Finding the pressure that gives Si5Ge3 (P-43m) a set volume per atom

We sought the pressure at which the volume per atom of Si5Ge3 (P-43m) reached 20.302 Å³ to within 0.020 Å³, using PBE+D2 calculations in Quantum ESPRESSO. Only the settings 0, 0.5, 1, 1.5 and 2 GPa were accessible to the calculations.

The first run, at 2 GPa, gave 20.200 Å³. The result so far was too low. It is known that pressure lowers the volume per atom, so 1 GPa was chosen next and gave 20.413 Å³.

A straight line through the last two runs reached the target at about 1.52 GPa. The nearest available setting was 1.5 GPa, which gave 20.295 Å³. That result lay close enough to the target of 20.302 Å³, so no further runs were made.

For reference, the table gives every run in the order it was made.

| pressure (GPa) | volume per atom (Å³) |
|---|---|
| 2 | 20.200 |
| 1 | 20.413 |
| 1.5 | 20.295 |